### A worked example: pressure and the mean nearest-neighbour distance of La2AlRuO6 (P4/mmm)

The task is to find the pressure at which La2AlRuO6 (P4/mmm) has a mean nearest-neighbour distance of 2.0390 Å. A result within 0.0020 Å counts. We use PBEsol in Quantum ESPRESSO. Our choice is limited to 0, 3, 6, 9 and 12 GPa. Any other setting is outside what we can compute.

We begin with a run at 0 GPa. It returns 2.0590 Å.

Physics tells us that pressure usually brings the atoms closer together. The value is too high, so we step to 6 GPa. The result is 2.0403 Å. That is within the tolerance, so the search ends.